Using PBEsol in VASP 6.6.1, we look for the thickness of a film with (11-20) faces at which TaCu (R-3m) has a work function of 3.84 eV, give or take 0.01 eV. In this workflow the setting can take the values 5.5, 6.9, 8.3 and 9.7 Å and nothing in between.

The search begins with a run at 8.3 Å, which gives 3.81 eV. The result lies below the target. A second run at 5.5 Å is needed to find the direction, and it gives 3.74 eV. Moving that way made things worse, so the next run is at 9.7 Å, on the opposite side. It yields 3.84 eV. With that, the target is reached within the tolerance and the workflow stops.

Here is the full list of runs, kept in the same order as they were made.

```
thickness (Å)  work function (eV)
8.3                          3.81
5.5                          3.74
9.7                          3.84
```